Aim: the biaxial strain in the (001) plane that brings the volume per atom of Si8GeC7 (Pm) to 11.63 Å³, within 0.02 Å³. Method: PBE in GPAW. The set of settings I can compute is fixed to -1, -0.5, 0, +0.5 and +1 %, and no other setting can be checked.

My first calculation is at -0.5 %, with a result of 11.54 Å³. So far the value is too low. It is known that stretching a crystal usually gives it more volume. I therefore choose 0 % as the next setting and obtain 11.64 Å³. That meets the target of 11.63 Å³ within the tolerance, and the search ends after two runs.